Starting from 12 crystals of four elements, candidates were calculated one by one with PBEsol in the unnamed plane-wave code to find one with a formation energy of -0.39 eV/atom, within 0.09 eV/atom. Values of the volume per atom were available from earlier calculations for all candidates. They are collected in the table below.

<table>
<tr><th>candidate</th><th>structure</th><th>volume per atom (Å³)</th></tr>
<tr><td>ZrTiW2N4</td><td>I-4m2</td><td>10.226</td></tr>
<tr><td>InCuAuSb</td><td>P3m1</td><td>20.269</td></tr>
<tr><td>Cu4BiSb3S8</td><td>Pm</td><td>20.277</td></tr>
<tr><td>ZrHfSn2O8</td><td>Pmm2</td><td>20.451</td></tr>
<tr><td>Hg5TeSeS3</td><td>R3m</td><td>27.748</td></tr>
<tr><td>Sc2Ga5InN8</td><td>P-42m</td><td>12.528</td></tr>
<tr><td>Zn5Cd2GeO8</td><td>P3m1</td><td>13.222</td></tr>
<tr><td>InAuPdSn</td><td>P3m1</td><td>20.807</td></tr>
<tr><td>AgAuPdSn2</td><td>P3m1</td><td>20.104</td></tr>
<tr><td>GaIn3Sb3N</td><td>Pmm2</td><td>27.290</td></tr>
<tr><td>Sn2P2IBr</td><td>Cm</td><td>28.627</td></tr>
<tr><td>Sc3Ga4InO12</td><td>C2/m</td><td>11.093</td></tr>
</table>

Earlier results for crystals of four elements showed that those with a larger volume per atom mostly had a higher formation energy. This guided the choice of candidates.

First, GaIn3Sb3N was calculated, giving 0.14 eV/atom.

The value exceeded the target, so the search moved to a smaller volume per atom, taking InAuPdSn (20.807 Å³). It gave -0.37 eV/atom.

This crystal met the target of -0.39 eV/atom and was therefore the one sought.